# Choice of number of layers for a required effective hole mass in ZrS2 (CdI2 type)

The effective hole mass of ZrS2 (CdI2 type) depends on the number of layers. Target: 2.801 mₑ, tolerance 0.100 mₑ. Each run is an r2SCAN calculation in VASP 6.6.1. Structures were not relaxed in these runs. They had been relaxed earlier with r2SCAN+D3(BJ). The calculations cover 1, 2, 3 and 5 layers. No other settings are available.

At 1 layer, the first calculation gives 0.281 mₑ. The first run used a setting at the end of the range. Its result was too low. Only settings on one side remain. The next run uses 3 layers. It gives 2.014 mₑ. The last step went the right way but not far enough. Next is 5 layers, further on. It gives 2.751 mₑ. This falls within the tolerance, and the search is done.

The table gives every run described above, in order of execution.

```
layers,hole mass (mₑ)
1,0.281
3,2.014
5,2.751
```